Target: a maximum atomic spin moment of 4.00 μB for SrMn2As2 (P-3m1), within 0.01 μB. Setting varied: biaxial strain in the (0001) plane. Each run is calculated with BLYP in SIESTA 5.4.2. The crystal structures were relaxed beforehand with a different method, PBE. Runs are available only at the following settings: -1.6, -0.8, 0, +0.8 and +1.6 %.

The search starts at 0 %, where the result is 3.92 μB.

This is too low, and one run does not show which way to go. A second run at -0.8 % gives 3.88 μB.

The last two runs define a straight line that meets the target at about +1.60 %. The nearest possible setting, +1.6 %, yields 4.00 μB.

With 4.00 μB at +1.6 %, the target of 4.00 μB is met after three runs.

The complete sequence of runs, as performed, is given in the table that follows.

```
strain (%),max. spin moment of an atom (μB)
0,3.92
-0.8,3.88
1.6,4.00
```